# The volume per atom across crystals that contain hafnium: finding a match

The task is to find, among 14 crystals that contain hafnium, a crystal whose volume per atom is 12.72 Å³ to within 0.30 Å³. Each candidate is calculated in turn with r2SCAN, using GPAW 26.7.0.

For each candidate we already know the mean atomic mass, as listed below.

| candidate | mean atomic mass (u) |
|---|---|
| HfCl2 (fluorite) | 83.13 |
| NaLaHfTiO6 (F-43m) | 48.43 |
| CsKHfH6O6 (R3) | 30.17 |
| HfWO5 (Pmc2_1) | 63.19 |
| HfNbIr6 (Fm-3m) | 178.09 |
| HfTaSi2 (P4/mmm) | 103.90 |
| Hf3Rh3SiGe2 (P-6) | 113.06 |
| HfTe (WC type) | 153.05 |
| HfWO4 (P-42_1m) | 71.05 |
| HfNbGe2 (R-3m) | 104.16 |
| Hf3P4 (I-43d) | 94.20 |
| HfTiMo2Si4 (Pmm2) | 66.32 |
| HfPbO3 (cubic perovskite) | 86.74 |
| ZrHfCN (R3m) | 73.93 |

The choice of candidates is guided by earlier results for crystals that contain hafnium, in which a higher mean atomic mass mostly comes with a larger volume per atom.

As a first candidate we take HfTiMo2Si4, which gives 15.62 Å³. Because the value is above the target, we look for a lower mean atomic mass and take CsKHfH6O6 (30.17 u). Its result is 11.83 Å³. A straight line through the last two results puts the target at a mean atomic mass of about 38.66 u. Nearest remaining: NaLaHfTiO6 (48.43 u), which gives 12.65 Å³. This crystal is therefore the one we were looking for, and the search ends here.